# Finding the strain along [010] under uniaxial stress that gives La2Al6AgAu (P4mm) the wanted uniaxial stress

To find the strain along [010] under uniaxial stress that gives La2Al6AgAu (P4mm) a uniaxial stress of 1.6 GPa (within 0.2 GPa), I ran UPET 0.3.1 with PET-OMAD-S at several settings. We can only run it at -2, -1, +1 and +2 %.

First I tried +1 %. The result was 0.9 GPa.

So far the value is too low. Since more stretching needs more tensile stress, the next setting should be +2 %. It gives 1.6 GPa. This lies within the tolerance of the target. The search took two runs.